Screening films with (001) faces that contain fluorine for a wanted value of the band gap

This experiment searches 11 films with (001) faces that contain fluorine for a band gap of 1.492 eV, allowing 0.200 eV either way. Each candidate is calculated separately with PBEsol, using Quantum ESPRESSO 7.5.

The following values of mean nearest-neighbour distance come from earlier calculations on the candidates.

| candidate | crystal structure | film | mean nearest-neighbour distance (Å) |
|---|---|---|---|
| CdPbF4(001) | – | 8 Å, Cd at the surface | 2.272 |
| NaF(001) | rock salt | 6.9 Å | 2.315 |
| VF2(001) | rutile | 4.9 Å | 1.987 |
| CrF2(001) | P2_1/c | 4.7 Å | 1.959 |
| Li4NF(001) | I4_1/a | 4.9 Å | 1.884 |
| RbLiF2(001) | C2/c | 11.6 Å | 2.041 |
| NaZnF3(001) | Pnma | 10.8 Å | 2.052 |
| NaMgF3(001) | Pnma | 8.0 Å | 2.015 |
| CsReN2F2(001) | C2/c | 9.2 Å | 1.989 |
| PbF2(001) | P4_12_12 | 10.0 Å | 2.301 |
| FeF2(001) | rutile | 4.2 Å | 1.919 |

Among films with (001) faces that contain fluorine, a larger mean nearest-neighbour distance has mostly gone together with a larger band gap in earlier results. The search uses this as a guide.

The first run is for NaMgF3(001) and gives 5.785 eV.

Because the last result exceeds the target, FeF2(001) is taken next for its smaller mean nearest-neighbour distance of 1.919 Å. Its result is 0.000 eV.

The straight line through the two latest results reaches the target at a mean nearest-neighbour distance near 1.944 Å, so CrF2(001), at 1.959 Å the nearest remaining choice, is calculated next. It gives 0.000 eV.

The value is too low, so the search turns to a larger mean nearest-neighbour distance: CsReN2F2(001), at 1.989 Å, gives 1.626 eV.

This crystal is the one that was looked for, so the search ends here.